We sought the biaxial strain in the (0001) plane at which the density of Hf3TiC3N (R3m) reaches 11.32 g/cm³ within 0.02 g/cm³, using PBE calculations in VASP. Calculations are available only at the following settings: -1, 0, +1 and +2 %.

The search started at 0 % with a result of 11.14 g/cm³.

Because stretching a crystal usually lowers its density, a value that is too low indicates on which side the target lies. The next run was therefore made at -1 % and yielded 11.31 g/cm³. The tolerance is thus satisfied, and the search terminates after two runs.